One of 13 films with (10-10) faces is to be found whose surface energy is 0.739 J/m², to within 0.100 J/m². PET-MAD-S 1.6 calculations in UPET treat one candidate at a time. Each candidate's mean nearest-neighbour distance, as found in earlier calculations, is given in the table.

```
candidate       crystal structure    film  mean nearest-neighbour distance (Å)
YMg2(10-10)              P6_3/mmc  10.4 Å                               3.1332
IrTe2(10-10)            CdI2 type   3.4 Å                               2.5929
GeSn(10-10)             NiAs type  10.0 Å                               2.8342
Mg2Sn(10-10)                P-62m  14.6 Å                               3.0487
Mg(10-10)                     hcp  11.0 Å                               3.1265
GaN(10-10)               wurtzite   8.4 Å                               1.8731
InSb(10-10)              wurtzite   4.0 Å                               2.7952
AlCu(10-10)                  R-3m   4.8 Å                               2.4592
ZrTaB2(10-10)                R-3m   5.8 Å                               2.1137
CuAuSb2(10-10)              P-3m1  11.3 Å                               2.6547
Ta2NbN3(10-10)              P-62c   9.1 Å                               2.0340
TaW2(10-10)             CdI2 type   7.9 Å                               2.5959
W2MoN3(10-10)               P-62m  12.9 Å                               2.1357
```

For films with (10-10) faces, a larger mean nearest-neighbour distance has mostly gone with a lower surface energy in earlier results, and the choice follows this. The first candidate is ZrTaB2(10-10). Its surface energy comes out as 2.600 J/m². The result is above the target. A larger mean nearest-neighbour distance is needed, so GeSn(10-10) (2.8342 Å) comes next and gives 0.483 J/m². Linear estimate from the last two results: mean nearest-neighbour distance about 2.7471 Å. The nearest remaining candidate, InSb(10-10) at 2.7952 Å, gives 0.340 J/m². Against the rule of thumb, the result for InSb(10-10) lies further from the target. Mean nearest-neighbour distance alone does not decide the outcome, and the search goes on. Since the value is too low, the next candidate has a smaller mean nearest-neighbour distance: CuAuSb2(10-10), with 2.6547 Å. Result: 0.377 J/m². To raise the result, the next crystal has a smaller mean nearest-neighbour distance: AlCu(10-10), 2.4592 Å, giving 1.206 J/m². By a straight line through the last two points, the target lies near a mean nearest-neighbour distance of 2.5693 Å. IrTe2(10-10), with 2.5929 Å, comes closest and gives 0.696 J/m². The search is over: this is the crystal sought. Total: six runs.